Here we search 12 crystals of three elements for one with a minimum optical phonon frequency of 56 cm⁻¹, with a tolerance of 6 cm⁻¹. Each step is a PET-OMAD-S calculation in UPET for a single candidate.

The table below lists the bulk modulus of each candidate, taken from earlier calculations.

| candidate | bulk modulus (GPa) |
|---|---|
| SiGe2Pb (Pmn2_1) | 54.08 |
| YSc2N3 (C2/m) | 187.75 |
| KPbSb (P4/nmm) | 19.10 |
| NbMoSi4 (Cmme) | 177.96 |
| Al3P3N8 (R-3m) | 277.38 |
| ZnHg2Te3 (I-4m2) | 43.03 |
| K4PCl (R-3m) | 9.82 |
| HfTiGe2 (R-3m) | 115.12 |
| Ti3CN2 (P-3m1) | 263.97 |
| KLiS (P4/nmm) | 29.01 |
| Be2CdS3 (I-4m2) | 79.33 |
| TaNb3C4 (P-6m2) | 233.63 |

For crystals of three elements, earlier results suggest that a higher bulk modulus usually goes with a higher minimum optical phonon frequency. This helps us decide which candidate to try.

The first candidate is TaNb3C4, and its minimum optical phonon frequency comes out as 125 cm⁻¹.

To bring the value down toward the target, we try HfTiGe2, with a lower bulk modulus of 115.12 GPa. The result is 152 cm⁻¹.

With HfTiGe2, the search moved away from the target despite the rule of thumb. The bulk modulus does not decide everything, and we continue. To bring the value down toward the target, we try KPbSb, with a lower bulk modulus of 19.10 GPa. The result is 52 cm⁻¹.

This is within the tolerance of the target, so this crystal is the one we were looking for.